Picking out one of the crystals that contain germanium by its band gap

Which of these 12 crystals that contain germanium has a band gap of 4.295 eV, within 0.200 eV? I calculated the band gap one candidate at a time with HSE06@PBE in GPAW 26.7.0. These runs start from structures that LDA had already relaxed.

The candidates, with their mean atomic mass, which is known already:

```json
[
  {"candidate": "Zn2SiGeN4", "structure": "P2_1", "mean atomic mass (u)": 35.94},
  {"candidate": "SiGeN2O", "structure": "P2_1", "mean atomic mass (u)": 28.95},
  {"candidate": "Si5Ge3", "structure": "Amm2", "mean atomic mass (u)": 44.79},
  {"candidate": "ZrSiGe2O8", "structure": "Cmm2", "mean atomic mass (u)": 32.71},
  {"candidate": "Zn4Si3GeP8", "structure": "P-4", "mean atomic mass (u)": 41.64},
  {"candidate": "Si5GeN8", "structure": "I-4", "mean atomic mass (u)": 23.22},
  {"candidate": "Ge2SnTe2Se", "structure": "P3m1", "mean atomic mass (u)": 99.69},
  {"candidate": "Si2Ge3Sn", "structure": "Imm2", "mean atomic mass (u)": 65.46},
  {"candidate": "HfGeSn2N4", "structure": "Cm", "mean atomic mass (u)": 68.07},
  {"candidate": "SiGeSnN4", "structure": "P2_1/m", "mean atomic mass (u)": 39.35},
  {"candidate": "RbKGe2O3", "structure": "R-3m", "mean atomic mass (u)": 45.40},
  {"candidate": "SiGeO4", "structure": "Cmmm", "mean atomic mass (u)": 27.45}
]
```

Among crystals that contain germanium, a higher mean atomic mass has mostly gone with a smaller band gap in earlier results, so the search uses that as a guide.

1. SiGeO4 goes first and comes out at 5.373 eV.
2. That's too high, so next is a crystal with a higher mean atomic mass: SiGeSnN4, at 39.35 u. It gives 3.288 eV.
3. A linear estimate from the two most recent results suggests a mean atomic mass of approximately 33.60 u. The nearest remaining candidate is ZrSiGe2O8, with 32.71 u, which yields 4.397 eV.

That is the one. Finished after three runs.